# A search over crystals that contain oxygen for a chosen band gap

The task is to find, among 12 crystals that contain oxygen, a crystal whose band gap is 4.472 eV to within 0.200 eV. Each candidate is calculated in turn with HSE06@PBE, using GPAW. Before these calculations, all structures were relaxed with a different method, PBE. For each candidate we already know the mean atomic mass, as listed below.

| candidate | mean atomic mass (u) |
|---|---|
| Ba2ZnHgO4 (P2) | 75.6 |
| HfGe2SnO8 (I-4) | 47.5 |
| GeSnO3 (cubic perovskite) | 47.9 |
| Mg2Zn2Cd2SO5 (Cm) | 43.0 |
| SiSb2O7 (P6_3/m) | 38.4 |
| KNbO3 (R-3) | 36.0 |
| LiYO2 (P2_1/c) | 32.0 |
| GeSnO3 (R32) | 47.9 |
| Ba2SnPbO6 (C2/m) | 69.7 |
| RbInSiO4 (P6_3) | 41.8 |
| MgZn3Sn2O8 (R-3m) | 41.8 |
| MgO (wurtzite) | 20.2 |

Since earlier results for crystals that contain oxygen show that those with a higher mean atomic mass mostly have a smaller band gap, we let the mean atomic mass guide our choice.

1. Our first choice is Mg2Zn2Cd2SO5. Its band gap is 1.117 eV.
2. That falls short of the target, so we move to MgO, which has a lower mean atomic mass of 20.2 u. The calculation gives 4.989 eV.
3. The result lies above the target. Following the rule of thumb, we pick a crystal whose mean atomic mass is higher, namely KNbO3 (36.0 u), and obtain 5.978 eV.
4. The rule of thumb fails for KNbO3, whose result lies further from the target than before. The mean atomic mass alone does not settle the matter, and we carry on. Because the value is above the target, we look for a higher mean atomic mass and take RbInSiO4 (41.8 u). Its result is 4.483 eV.

This crystal is therefore the one we were looking for, and the search ends here.